The goal is a transverse strain of 0.30 % for Co3InN (Pm-3m), within 0.06 %. We change the strain along [111] under uniaxial stress and calculate the transverse strain with RPBE, using VASP. Only the settings -2, -1, +1 and +2 % can be used for the runs.

The search starts at +1 %, with a result of -0.28 %.

So far the result is too low. We use a known fact here: a crystal that is stretched in one direction usually shrinks across it. This points to -1 %, which gives 0.30 %. That meets the target of 0.30 %. No more runs are needed.